The biaxial strain in the (0001) plane at which Y4Zr3HfO14 (R-3m) reaches a given minimum direct gap

This part of the data set asks at which biaxial strain in the (0001) plane the minimum direct gap of Y4Zr3HfO14 (R-3m) reaches 3.27 eV, within 0.01 eV. The answer comes from calculations with r2SCAN in GPAW. The settings covered by the runs are -3, -1.5, 0, +1.5 and +3 %. No other settings can be checked with this data.

The first run, at 0 %, gives 3.48 eV. The result lies above the target. To learn which way to go, a second run is made at +1.5 %, giving 3.52 eV.

That moved away from the target. The search therefore turns to −1.5 %, on the other side, which gives 3.40 eV. Following a straight line through the two most recent runs, the target would be met at roughly −4.7 %. At −3 %, the nearest setting, the result is 3.27 eV. The result is within the tolerance, so the search stops here.

The table below lists all of the runs described above, in the order in which they were made.

```json
[
  {"strain (%)": 0, "minimum direct gap (eV)": 3.48},
  {"strain (%)": 1.5, "minimum direct gap (eV)": 3.52},
  {"strain (%)": -1.5, "minimum direct gap (eV)": 3.40},
  {"strain (%)": -3, "minimum direct gap (eV)": 3.27}
]
```